Task: among 15 films with (100) faces that contain phosphorus, find one with a surface energy of 0.996 J/m², within 0.020 J/m². Each candidate is calculated in turn with PET-OMAD-S in UPET 0.3.1. The mean nearest-neighbour distance of every candidate is known from earlier calculations. Here they are.

<table>
<tr><th>candidate</th><th>crystal structure</th><th>film</th><th>mean nearest-neighbour distance (Å)</th></tr>
<tr><td>Al3AsP2(100)</td><td>Imm2</td><td>7.8 Å</td><td>2.353</td></tr>
<tr><td>GaInP2(100)</td><td>Pmn2_1</td><td>6.0 Å</td><td>2.377</td></tr>
<tr><td>Al4GaAs2P3(100)</td><td>Imm2</td><td>7.9 Å</td><td>2.357</td></tr>
<tr><td>Al6Sb2AsP3(100)</td><td>C2</td><td>12.3 Å</td><td>2.415</td></tr>
<tr><td>Ga3Bi2P(100)</td><td>Imm2</td><td>6.4 Å</td><td>2.481</td></tr>
<tr><td>Al2BP3(100)</td><td>I-4m2</td><td>7.2 Å</td><td>2.153</td></tr>
<tr><td>BaGaCuP2(100)</td><td>I-4m2</td><td>7.9 Å</td><td>2.485</td></tr>
<tr><td>In5P3N2(100)</td><td>Imm2</td><td>3.9 Å</td><td>2.241</td></tr>
<tr><td>AlBP2(100)</td><td>C2/m</td><td>5.9 Å</td><td>2.002</td></tr>
<tr><td>Ga3AsP2(100)</td><td>Imm2</td><td>7.8 Å</td><td>2.350</td></tr>
<tr><td>AlGa2P3(100)</td><td>I-4m2</td><td>5.8 Å</td><td>2.332</td></tr>
<tr><td>In3SbAsP(100)</td><td>Imm2</td><td>4.3 Å</td><td>2.581</td></tr>
<tr><td>In5Sb2P3(100)</td><td>Imm2</td><td>4.3 Å</td><td>2.561</td></tr>
<tr><td>Al3Sb2P(100)</td><td>I-4m2</td><td>10.6 Å</td><td>2.502</td></tr>
<tr><td>AlPO4(100)</td><td>I-4</td><td>10.1 Å</td><td>1.581</td></tr>
</table>

The rule for films with (100) faces that contain phosphorus is simple. A larger mean nearest-neighbour distance mostly comes with a lower surface energy. So mean nearest-neighbour distance guides the search.

1. First candidate: Ga3AsP2(100). Result: 0.791 J/m².
2. Below the target. The next candidate, Al2BP3(100), has a smaller mean nearest-neighbour distance of 2.153 Å. It gives 1.009 J/m².

So this is the crystal we wanted. It meets 0.996 J/m².